Screening crystals of space group I4/mmm by longitudinal speed of sound

I looked for a crystal among 10 crystals of space group I4/mmm with a longitudinal speed of sound of 9.00 km/s within 0.20 km/s, calculating one candidate at a time with r2SCAN in the unnamed code.

The table gives the known mean atomic mass of each candidate.

<table>
<tr><th>candidate</th><th>mean atomic mass (u)</th></tr>
<tr><td>Al4Pt</td><td>60.6</td></tr>
<tr><td>Sc2Al4FeGe2</td><td>44.3</td></tr>
<tr><td>MoSi2</td><td>50.7</td></tr>
<tr><td>Cr2Ga</td><td>57.9</td></tr>
<tr><td>Al2Ni5Pt</td><td>67.8</td></tr>
<tr><td>LiAgO</td><td>43.6</td></tr>
<tr><td>Ta8Cr</td><td>166.6</td></tr>
<tr><td>ZrV2C3</td><td>38.2</td></tr>
<tr><td>Zn2AlCu5</td><td>59.4</td></tr>
<tr><td>CoGe2</td><td>68.1</td></tr>
</table>

The choice of candidates rests on earlier results for crystals of space group I4/mmm: those with a higher mean atomic mass mostly have a lower longitudinal speed of sound.

For Cr2Ga, the first candidate, the result is 6.75 km/s. The result is below the target, so I took ZrV2C3, with a lower mean atomic mass of 38.2 u. It gives 9.06 km/s. The target is met by ZrV2C3, with 9.06 km/s, after two runs in total.